Among 11 crystals that contain cadmium, I searched for one with a formation energy within 0.03 eV/atom of −0.52 eV/atom, calculating the candidates one at a time with PBE in VASP 6.6.1. Earlier calculations give the mean nearest-neighbour distance of all candidates, as listed below.

```
candidate            mean nearest-neighbour distance (Å)
ZnCd3Se3S (R3m)                                   2.5083
Cd2SeSO8 (Pm)                                     1.7000
ZnCd2Te3 (I-4m2)                                  2.7801
GdCdHg (P6_3/mmc)                                 3.0381
ZnCd2O3 (Immm)                                    2.2521
Mg8ZnCdO10 (R-3m)                                 2.1413
Cd3HgSe2S2 (P3m1)                                 2.6163
ZnCd3HgTe4Se (C222)                               2.7325
MnCd3 (P4/mmm)                                    2.9981
MnCdSe2 (R3m)                                     2.5809
Be3CdS4 (P3m1)                                    2.1484
```

I relied on a trend seen in earlier results for crystals that contain cadmium: where the mean nearest-neighbour distance is larger, the formation energy is mostly higher as well.

I started with Be3CdS4, which gives −0.83 eV/atom.

The result lies below the target, so the next candidate was ZnCd2O3, with a larger mean nearest-neighbour distance of 2.2521 Å. Its result is −1.07 eV/atom.

Here the result for ZnCd2O3 went against the rule of thumb, away from the target. Since the mean nearest-neighbour distance does not settle it, the search continues. Since the result is too low, the next candidate has a larger mean nearest-neighbour distance. I chose MnCdSe2 (2.5809 Å), which gives −0.50 eV/atom.

This crystal meets the target of −0.52 eV/atom, and I ended the search here.